Adjusting the thickness of a film with (0001) faces to obtain a target electron affinity for SiO2 (P3_221)

Calculations with PBEsol+D3(BJ) in GPAW 26.7.0 were used to establish the thickness of a film with (0001) faces at which SiO2 (P3_221) attained an electron affinity of 4.482 eV, with a tolerance of 0.008 eV. Before the properties were calculated, each structure had been relaxed at the r2SCAN level. The grid of settings comprised 7.3, 9.1, 10.9 and 12.7 Å only.

A first calculation was made at 7.3 Å and gave 4.682 eV.

Since the result from the extreme setting used first was too high, all remaining candidates lay on one side of it. The run with 10.9 Å followed and yielded 4.479 eV.

With this result inside the tolerance, the search ended.